Screening crystals of space group Imm2 for a wanted longitudinal speed of sound

Here there are 10 crystals of space group Imm2, and the goal is the one whose longitudinal speed of sound comes to 3.977 km/s, within 0.200 km/s. Each candidate is calculated separately with MACE-MPA-0, using MACE 0.3.16.

Here is the volume per atom for each candidate, taken from earlier calculations:

```
candidate     volume per atom (Å³)
In3Ag2Au3Pd4                 17.70
TiNbP2                       15.27
AgAu3Bi4O8                   18.56
Al3In2As3P2                  24.33
Ti3VSi4Ge4                   14.79
Hf2Ti3C2N3                   10.74
MnCrS2                       16.13
HfTa2V2C5                    10.64
TiNiS2                       14.85
Ti2Mo2CN3                    10.05
```

Among earlier results for crystals of space group Imm2, those with a larger volume per atom mostly have a lower longitudinal speed of sound, so that is what guides the choice here.

1. We start with Hf2Ti3C2N3, and its longitudinal speed of sound comes out as 7.657 km/s.
2. We're above the target, so we pick AgAu3Bi4O8, whose volume per atom of 18.56 Å³ is larger. That gives 2.767 km/s.
3. Following a straight line through the last two results lands at a volume per atom near 16.62 Å³. MnCrS2, at 16.13 Å³, is the nearest remaining match, and it gives 4.263 km/s.
4. The linear estimate from the last two results is a volume per atom of about 16.59 Å³. Of those left, In3Ag2Au3Pd4 is nearest, with 17.70 Å³, and it comes out at 3.466 km/s.

We were aiming for 3.977 km/s, and combining everything computed so far with the rule we searched by, the wanted crystal should have a volume per atom between 16.13 Å³ and 17.70 Å³. The trouble is that no untried candidate lies in that range. Across four runs, the closest value was 4.263 km/s, for MnCrS2.